This section searches for the share of Cu replaced by Pd that brings the lattice parameter b of Co2Cu (P2/m) to 2.5224 Å, to within 0.0010 Å, using EAM calculations in LAMMPS 22 Jul 2025. Calculations can be run only at the settings 0, 8.33, 12.5 and 25 %, so the answer has to be taken from among these values.

The search starts at 25 %, with a result of 2.5398 Å.

The first run used a setting at one end of the available range, and its result was too high. Only settings on one side of it remain, so the next run uses 8.33 %, which gives 2.5229 Å. This is close enough to the target to fall within the tolerance, and the search finishes with two runs.